For ZrGe3O8 (C222), the biaxial strain in the (100) plane is varied until the volume per atom is within 0.02 Å³ of 11.44 Å³. The runs use PET-OMat-S in UPET 0.3.1. The available settings are limited to -3, -2, -1 and 0 %.

Starting at 0 %, the result is 11.79 Å³. So far the result is too high. It is known that stretching a crystal usually gives it more volume. This points to -2 % as the next setting, and it gives 11.56 Å³. Fitting a straight line to the last two results puts the target near -3.0 %. The run is made at -3 %, the nearest available setting, giving 11.44 Å³. The result lies close enough to the target of 11.44 Å³, so no further run is needed.

All runs are summarised below in order of execution.

| strain (%) | volume per atom (Å³) |
|---|---|
| 0 | 11.79 |
| -2 | 11.56 |
| -3 | 11.44 |